## Search among crystals of space group R-3 for a given effective electron mass

Using rev-vdW-DF2 in VASP, candidates from 11 crystals of space group R-3 are calculated in turn to find an effective electron mass of 0.984 mₑ, within 0.060 mₑ.

Earlier calculations give the band gap of every candidate:

```
candidate  band gap (eV)
Ge2H2O3             4.24
Sn2S3O12            2.76
HfSnO3              2.31
Si2H2O3             6.13
Si3SnO6             1.06
CdPTe3              0.36
CdPSe3              1.06
AgBiP2Se6           1.09
ZnPTe3              0.49
GeSiO3              2.83
AsI3                1.93
```

The choice follows earlier results for crystals of space group R-3: those with a larger band gap mostly have a larger effective electron mass as well.

1. The search begins with Si2H2O3, whose effective electron mass is 1.246 mₑ.
2. Since the value is too high, GeSiO3 is tried next for its smaller band gap of 2.83 eV. It gives 0.967 mₑ.

The search ends here, with this crystal as the answer.